**Target formation energy within a set of crystals that contain copper**

Among 17 crystals that contain copper, one is sought whose formation energy equals -0.347 eV/atom to within 0.060 eV/atom. Calculations with r2SCAN in the unnamed code are made for a single candidate at a time.

The mean atomic mass is already known for every candidate and is listed below.

```
candidate           mean atomic mass (u)
ZnCu (CsCl type)                      64
CuPtIrRu (P3m1)                      138
TiCu3 (Fm-3m)                         60
CuPdSnSb (P3m1)                      103
Ta2AlCu (P4/mmm)                     113
CuInS2 (R3m)                          61
Cu2AgIr (P3m1)                       107
AlCuS2 (P6_3/mmc)                     39
Li4Cu3AgS4 (I-42m)                    38
Ta3Cu2 (I4/mmm)                      134
BaSrCu2S2F2 (P4mm)                    57
AlCu3Ag3Sn (Pm)                       82
BaNiCu2 (R3m)                         81
CaCu2SiSeS3 (Cm)                      46
GaInCu2O4 (P-3m1)                     47
InCuSe2 (R-3m)                        84
In3Cu5O4 (P2)                         61
```

Previous results show a tendency, within crystals that contain copper, for a higher mean atomic mass to go with a higher formation energy. This informs the order in which candidates are examined. A first calculation, for CuPdSnSb, returns -0.239 eV/atom. The result lies above the target. The next choice, InCuSe2, has a lower mean atomic mass of 84 u and gives -0.384 eV/atom. This is the crystal that was sought, and the search ends here.